We search 10 crystals with the wurtzite structure for one with a longitudinal speed of sound of 5.5 km/s within 0.2 km/s, calculating longitudinal speed of sound with r2SCAN in the unnamed plane-wave code for one candidate at a time. For each candidate, the mean nearest-neighbour distance is available from earlier calculations and is given in the table below.

```
candidate  mean nearest-neighbour distance (Å)
SiGe                                      2.40
CdTe                                      2.84
GeSn                                      2.65
TaN                                       1.96
ZnSe                                      2.45
GePb                                      2.74
CdSe                                      2.66
GaN                                       1.95
AlP                                       2.37
ZnS                                       2.33
```

Previous results for crystals with the wurtzite structure establish a tendency for the longitudinal speed of sound to be lower where the mean nearest-neighbour distance is larger. The search makes use of this.

The first candidate, CdTe, gives a longitudinal speed of sound of 3.2 km/s.

The result is too low. Next is a crystal with a smaller mean nearest-neighbour distance: ZnSe, with 2.45 Å. It gives 4.4 km/s.

The last value lies below the target. Moving to a smaller mean nearest-neighbour distance, ZnS (2.33 Å) is calculated, and 5.5 km/s is obtained.

The crystal therefore matches the target of 5.5 km/s within tolerance, after three runs.